Calculations with PBEsol in the unnamed plane-wave code are used to determine the strain along [111] under uniaxial stress at which the mean nearest-neighbour distance of CoSi2 (fluorite) equals 2.275 Å, within a tolerance of 0.002 Å. Calculations can be carried out only at the following settings: -3, -2, -1 and 0 %.

Starting at 0 %, the value comes out as 2.300 Å. The value obtained so far is too high. Since stretching a crystal usually moves its atoms apart, the next run uses −2 %, which gives 2.276 Å. With this value the target of 2.275 Å is met within the tolerance, and the search is finished.